This memo records a search for the thickness of a film with (110) faces at which NaCl (rock salt) has an electron affinity of 1.965 eV, within 0.006 eV, using PBE in Quantum ESPRESSO. Only the settings 6, 10.1, 14.1 and 18.1 Å can be run.

A first calculation at 18.1 Å returns 1.948 eV.

Result of the first run, made at an extreme setting: too low. This leaves settings on one side only. 14.1 Å is run next and gives 1.963 eV.

This satisfies the tolerance, so no further runs are needed. Total: two runs.